Here we search for the share of Al replaced by Ga that gives LiAlO2 (R-3m) a lattice parameter a of 2.8219 Å, within 0.0060 Å. Each run is a calculation with PBE in the unnamed plane-wave code. One practical point before we go on: calculations can be done only at 0, 33.3, 66.7 and 100 %.

The first run, at 33.3 %, gives 2.8675 Å. We are above the target, and one run is not enough to know the direction. So the next run is at 66.7 %, and it gives 2.9080 Å.

That moved the value away from the target. So we turn around and try 0 %, which gives 2.8256 Å. We have hit the target of 2.8219 Å closely enough, so no more runs are needed. In total the search took three runs.